Out of 16 crystals that contain indium, we look for one with a shear modulus of 56.9 GPa, within 2.0 GPa, and compute the shear modulus one candidate at a time with PET-MAD-S 1.6 in UPET.

We know the mean nearest-neighbour distance of every candidate from earlier calculations. The table shows them.

```
candidate           mean nearest-neighbour distance (Å)
Al2In4Sb3As3 (Cm)                                  2.61
Al2InBi3 (P3m1)                                    2.78
InTl3C3 (P-6m2)                                    2.21
Ga3In2N5 (R3m)                                     1.99
YIn5N6 (P31m)                                      2.17
ScAlIn4N6 (Cm)                                     2.05
AlInCdTe4 (I-4)                                    2.69
GaInP2 (P3m1)                                      2.41
In4SeS3 (Pm-3m)                                    2.85
In2TeS (Fdd2)                                      2.63
ScGaIn4N6 (Cm)                                     2.06
InCuAg5Sn (Pmm2)                                   2.88
Ga2In3As2P3 (Imm2)                                 2.46
CsRbInAgI6 (F-43m)                                 3.19
MgInS2I (P2/m)                                     2.59
AlInBP3 (Cm)                                       2.16
```

For crystals that contain indium, earlier results tell us something useful: when the mean nearest-neighbour distance is larger, the shear modulus is mostly lower. So we let the mean nearest-neighbour distance steer the search.

The first candidate is Al2InBi3, which gives 22.6 GPa.

That is too low, so we pick a crystal with a smaller mean nearest-neighbour distance: YIn5N6, at 2.17 Å, which gives 47.9 GPa.

The result is below the target, so we go for a smaller mean nearest-neighbour distance. With Ga3In2N5, at 1.99 Å, we get 77.6 GPa.

Fitting a straight line to the last two results, we land at a mean nearest-neighbour distance of roughly 2.12 Å. Among those left, AlInBP3 is closest with 2.16 Å, and it gives 56.6 GPa.

So AlInBP3 is our answer, with 56.6 GPa. It takes four runs to get there.